We determine, through calculations with LDA in CP2K 2026.2, the shear strain between [001] and [110] at which the mean nearest-neighbour distance of GaIn2Bi2P (I-4m2) equals 2.644 Å within 0.001 Å. Runs were possible at 0, +1.2, +2.4 and +3.6 % and at no other settings, which limits the question to these points.

The search opens with a run at +2.4 %, which gives 2.638 Å.

Since the value is too low and one point gives no direction, we try 0 % next, which yields 2.644 Å.

The value is therefore acceptable, and the search concludes after two runs in total.